The biaxial strain in the (110) plane is varied until the volume per atom of CuAs2O4 (P4_2/mbc), calculated with rev-vdW-DF2 in VASP, lies within 0.03 Å³ of 14.79 Å³. The choice is limited to -1.5, -0.75, 0, +0.75 and +1.5 %, since runs are possible only there.

The first run, at -1.5 %, gives 14.62 Å³.

The value so far is too low. Since stretching a crystal usually gives it more volume, the next setting is -0.75 %, which gives 14.78 Å³.

The search therefore ends, since the result is within the tolerance.